Which of 11 crystals of space group Pmm2 has a volume per atom of 16.45 Å³, to within 0.80 Å³? Candidates are calculated one after another with PET-OMat-S in UPET 0.3.1.

The values of the mean atomic mass, known beforehand for all candidates, are given in the table below.

```
candidate,mean atomic mass (u)
Fe3Ni5,58
In4Sb2AsP,101
ZrHf2TiO8,52
Si2Sn3Pb3,129
MgCdTeSe,86
Li2AgAuPd2O4,60
Ba2ZrTiO6,51
Au3Sb,178
Y2Zn4CoPb4,121
In5Ni6Cu,82
Ga2In2Sb3P,96
```

In earlier results for crystals of space group Pmm2, those with a higher mean atomic mass have, for the most part, a larger volume per atom. The selection of candidates takes this into account.

The first candidate is Si2Sn3Pb3, whose volume per atom comes out as 34.41 Å³.

That is too high, so the next candidate has a lower mean atomic mass: Ba2ZrTiO6, at 51 u. It gives 14.38 Å³.

Too low. The search turns to Fe3Ni5, whose mean atomic mass of 58 u is higher, and finds 11.11 Å³.

With Fe3Ni5, the value departs from the target rather than approaching it, so the mean atomic mass cannot be the sole guide. The search is continued. With the value too low, In5Ni6Cu is chosen next for its higher mean atomic mass of 82 u. The calculation returns 16.80 Å³.

This is close enough to the target of 16.45 Å³, and the search concludes with this crystal after four runs.